**Which pressure brings the lattice parameter a of Co11Rh (Pmm2) to its target value**

Our aim was to locate the pressure at which Co11Rh (Pmm2) has a lattice parameter a of 2.452 Å, allowing a deviation of 0.005 Å, and we did this through a series of PET-OMat-S calculations in UPET 0.3.1. Only the settings 0, 5, 10, 15 and 20 GPa were available for runs, and no values between them have been computed.

A first run at 0 GPa yielded 2.531 Å. The value obtained so far was too high, and since pressure usually shortens the lattice parameters, the search moved to 10 GPa, which gave 2.449 Å. The result matches the target of 2.452 Å within the tolerance, and with two runs made the search was finished. Interpolating between the runs, we estimate that exactly 2.452 Å would be reached at about 9.63 GPa.